**A target ionisation energy among films with (110) faces**

There are 14 candidates, all films with (110) faces. The goal is an ionisation energy of 6.8 eV, with a tolerance of 0.1 eV. Calculations use PBE+D4 in VASP, one crystal at a time. The structures were relaxed beforehand with PBEsol.

Each candidate has a band gap from earlier calculations. These are listed below.

```
candidate      crystal structure                     film  band gap (eV)
Rb2IBr(110)               P4/mmm                    7.1 Å            4.1
In2AsP(110)                    –    9 Å, P at the surface            0.9
GaP(110)                       –   10 Å, P at the surface            0.9
InP(110)                       –    8 Å, P at the surface            1.3
Si2N2O(110)               Cmc2_1                    4.7 Å            3.4
In2AsN(110)                    –    9 Å, N at the surface            0.2
In2PN(110)                     –    8 Å, N at the surface            0.2
AlN(110)               rock salt                    5.7 Å            0.8
ZnSe(110)            zinc blende                    6.0 Å            2.0
CdSe(110)            zinc blende                   12.9 Å            1.2
Al2Ga5N7(110)                  –  11 Å, Al at the surface            1.7
In2SbP(110)                    –   8 Å, Sb at the surface            0.5
MgZnO2(110)               P4/mmm                    8.5 Å            1.3
Ga5In2N7(110)                  –  11 Å, In at the surface            0.2
```

The choice is guided by earlier results for films with (110) faces. There, a larger band gap usually means a higher ionisation energy.

1. The search starts with In2AsN(110). The result is 4.8 eV.
2. The result falls short of the target. So the search moves to a larger band gap, picking Si2N2O(110) (3.4 eV). The result is 6.8 eV.

This is the crystal that was looked for. The search took two runs.